Aim: find the pressure at which the band gap of BAs (zinc blende) reaches 1.098 eV, within 0.008 eV. Calculations with GFN1-xTB in tblite answer this. Only the settings 0, 3, 6 and 12 GPa can be computed.

The search starts at 0 GPa. The result is 1.251 eV.

Run 1 was at an end of the available range. The value was too high. The search continues on the one remaining side. Setting 3 GPa gives 1.211 eV.

The last two runs define a straight line. It meets the target near 11.5 GPa. The closest setting is 12 GPa, which gives 1.098 eV.

This is within the tolerance. The search ends.